The target is a band gap of 0.42 eV, with a tolerance of 0.10 eV, and the candidates are 12 crystals of space group C222_1. Their band gap is calculated one by one with PBEsol in CP2K.

Each candidate's mean atomic mass is known from the outset and is listed below.

| candidate | mean atomic mass (u) |
|---|---|
| TaAl3O7 | 33.99 |
| AlPO4 | 20.33 |
| Lu3TaO7 | 74.35 |
| Si3GeC2 | 30.15 |
| La3TaO7 | 64.52 |
| GeSn3C2 | 75.46 |
| LaGaSb2 | 113.04 |
| GePb3C2 | 119.71 |
| YGaSb2 | 100.54 |
| AlGaIn3P5 | 59.60 |
| AlGa2Sb3 | 88.62 |
| ScGaSb2 | 89.55 |

The choice was guided by a trend seen in earlier results for crystals of space group C222_1, namely that a higher mean atomic mass mostly comes with a smaller band gap.

Starting with YGaSb2, the calculated band gap is 0.00 eV. With the result too low, AlGa2Sb3 is chosen next for its lower mean atomic mass of 88.62 u. It gives 0.46 eV. Since this lies within the tolerance, the crystal in question is the one sought, and the search stops after two runs.